**Identifying, among crystals that contain hafnium, a crystal with a specified shear modulus**

The aim here is to identify, among 14 crystals that contain hafnium, a crystal whose shear modulus equals 87 GPa within 4 GPa. Candidates are calculated one after another with MACE-MPA-0+D3(BJ) in MACE 0.3.16.

The mean nearest-neighbour distance of each candidate is known from earlier calculations and is listed below.

```
candidate       structure  mean nearest-neighbour distance (Å)
ZrHf4S10             C2/m                                2.533
HfSn3Se3S5             Pm                                2.597
HfGeO4           P2_12_12                                1.921
Mg4HfTiS8          P222_1                                2.425
MgHfO3                R32                                2.049
HfSiO4             Pmn2_1                                1.860
Ba2Zr3HfSn2O12         Cm                                2.173
Hf2AsClO2            P2_1                                2.244
HfZnAl2N4              Pm                                1.920
HfTiPb2O6           Fm-3m                                2.158
HfAl2SnO6          P4/mmm                                1.984
Zr3Hf3SN6O2            Cm                                2.165
ZrHfCl8               P-1                                2.389
Ba2Sr2Zr3HfO12        P-1                                2.220
```

For crystals that contain hafnium, earlier results suggest that a larger mean nearest-neighbour distance usually accompanies a lower shear modulus, and the candidates are chosen with this in mind.

Mg4HfTiS8 is calculated first and gives 17 GPa.

The result lies below the target. A candidate with a smaller mean nearest-neighbour distance is therefore selected, namely HfAl2SnO6, at 1.984 Å, and its calculation yields 120 GPa.

A straight line through the preceding two results meets the target at a mean nearest-neighbour distance of approximately 2.125 Å. The candidate closest to this is HfTiPb2O6, with 2.158 Å, and it yields 72 GPa.

A straight line through the last two results places the target at a mean nearest-neighbour distance of about 2.104 Å. Of the remaining candidates, MgHfO3 comes closest, with 2.049 Å, and gives 78 GPa.

The search concluded without a result after four runs. Taken together with the guiding criterion, the computed values indicate a mean nearest-neighbour distance between 1.984 Å and 2.049 Å for the sought crystal, but no untried candidate lies within that range. Of the crystals studied, MgHfO3 came nearest, with 78 GPa.